At what biaxial strain in the (001) plane does CoPd3Si4 (Pm) reach a volume per atom of 13.71 Å³, to within 0.04 Å³? I run PET-MAD-S 1.6 calculations in UPET to answer that. I can run the calculations at -2.4, -1.2, 0, +1.2 and +2.4 % and at no other settings.

I start at 0 % and get 13.89 Å³. At this point the result is too high, and stretching a crystal usually gives it more volume. That points to −2.4 %, and the run there gives 13.54 Å³. A straight line through the last two results points to about −1.2 %. I run −1.2 %, the closest setting available, and it gives 13.71 Å³. That is within the tolerance, and the search stops here.